How the pressure sets the change in volume per atom of RbBr (rock salt)

We look for the pressure that brings the change in volume per atom of RbBr (rock salt) to -16.760 %, with a tolerance of 0.500 %. The calculations use MACE-MPA-0+D3(BJ) as implemented in MACE. Runs can be carried out at 1, 2, 3 and 4 GPa but not in between or beyond these settings.

A first calculation at 3 GPa yields -14.061 %. The value is above the target. One run alone cannot tell us the direction, so we try 1 GPa next and obtain -6.693 %.

A linear estimate from the last two results puts the target near 3.7 GPa. We therefore run at 4 GPa, the closest available setting, and obtain -16.837 %. That is within the tolerance, so the search stops here.

The table below lists all of these runs in the order in which they were made.

| pressure (GPa) | change in volume (%) |
|---|---|
| 3 | -14.061 |
| 1 | -6.693 |
| 4 | -16.837 |